This search fixes the biaxial strain in the (001) plane for which ReMo3Te4S4 (Pm) reaches a volume per atom of 21.657 Å³, give or take 0.030 Å³. Calculations: r2SCAN+D3(BJ), VASP. The setup allows runs at 0, +0.8, +1.6 and +2.4 % and at no other settings.

The run at 0 % gives 21.308 Å³. The value so far is too low. Since stretching a crystal usually gives it more volume, the next run moves to +1.6 %, which gives 21.678 Å³. That is within the tolerance. The search takes two runs in total. Interpolation between the runs gives about +1.509 % for exactly 21.657 Å³.